**Which of the point defects in crystals that contain cadmium has the wanted maximum gap near the Fermi level**

I looked for a crystal among 11 point defects in crystals that contain cadmium whose maximum gap near the Fermi level is 0.21 eV, allowing 0.03 eV either way, using PBEsol in VASP on one candidate at a time. From earlier calculations I already have the distance to the site's neighbours for every candidate, listed below.

\begin{tabular}{lrrr}
\hline
candidate & crystal structure & defect & mean distance to neighbours (Å) \\
\hline
ZnIn4CdO8 & F-43m & Ga-doped, cell of 28 atoms & 2.041 \\
CdHClO & P6\_3mc & Al-doped, cell of 32 atoms & 1.887 \\
Cd4Se3S & P-43m & Ga-doped, cell of 32 atoms & 2.438 \\
CdPb3Se4 & R-3m & Bi-doped, cell of 32 atoms & 2.972 \\
Mg2Cd2Te3Se & Cm & 12.5\% In & 2.882 \\
ZnCd3Se2S2 & P3m1 & I-doped, cell of 32 atoms & 2.943 \\
Y2CdSe4 & I4\_1/amd & S-doped, cell of 28 atoms & 2.689 \\
ZnCdSeS & P3m1 & Cl-doped, cell of 36 atoms & 2.724 \\
Zn3CdO4 & Pm & Mg-doped, cell of 32 atoms & 1.962 \\
Zn2CdHgS4 & R3m & 6.25\% P & 2.346 \\
Cd2GeSnO6 & R3 & Al-doped, cell of 40 atoms & 1.930 \\
\hline
\end{tabular}

Earlier results for point defects in crystals that contain cadmium show that those with a larger distance to the site's neighbours mostly have a smaller maximum gap near the Fermi level. I use this to guide the choice.

1. My first calculation is for Ga-doped ZnIn4CdO8. The result is 1.09 eV.
2. That is too high, so I take a crystal with a larger distance to the site's neighbours: Cl-doped ZnCdSeS, with 2.724 Å. It gives 0.55 eV.
3. Too high, so I move to a larger distance to the site's neighbours and pick I-doped ZnCd3Se2S2 (2.943 Å). The result is 0.50 eV.
4. To bring the value down I go to a larger distance to the site's neighbours: Bi-doped CdPb3Se4 at 2.972 Å gives 0.21 eV.

This crystal meets the target within the tolerance, and I stopped after four runs.